My question here is which of 9 crystals of space group C2 reaches an effective hole mass of 1.470 mₑ, with a tolerance of 0.060 mₑ. I answered it by calculating candidates one after another with PBEsol in VASP 6.6.1.

The table below gives the band gap for each candidate, as obtained in earlier calculations.

```
candidate,band gap (eV)
Al5As2P3,1.367
SiS2,2.207
Al3In4As7,0.525
Al2Ga4SbAs4P,0.566
Al2Ga2InSb5,0.500
K2TaNbO6,3.786
Mg3ZnTe2Se2,1.945
Zn6TeSe3S2,1.278
Sc3Ga2InN6,1.554
```

My choice is guided by earlier results for crystals of space group C2, in which those with a larger band gap mostly also show a larger effective hole mass. I began with Sc3Ga2InN6, for which the effective hole mass comes out as 0.502 mₑ. This is too low, so I turned to a crystal with a larger band gap: K2TaNbO6, whose band gap is 3.786 eV. It gives 1.620 mₑ. This is too high, so I turned to a crystal with a smaller band gap: SiS2, whose band gap is 2.207 eV. It gives 1.480 mₑ. That matches the target of 1.470 mₑ, and the search among the crystals is complete.